**Finding the pressure that sets the volume per atom of ZrHf2O6 (Immm)**

The target is a volume per atom of 10.44 Å³ for ZrHf2O6 (Immm), within 0.02 Å³. The setting to vary is the pressure. Each run uses PET-OMAD-S in UPET. We can run the calculation at 0, 3, 6 and 9 GPa only.

We begin at 0 GPa and get 10.65 Å³. At this point the value is too high. The next setting follows from a known fact: pressure lowers the volume per atom. So we take 3 GPa. This gives 10.54 Å³.

From the last two runs, a straight line puts the target at about 5.7 GPa. The nearest setting is 6 GPa. There we get 10.43 Å³. The value lies within the tolerance, so we stop.

All runs described above are listed here in order.

\begin{tabular}{lr}
\hline
pressure (GPa) & volume per atom (Å³) \\
\hline
0 & 10.65 \\
3 & 10.54 \\
6 & 10.43 \\
\hline
\end{tabular}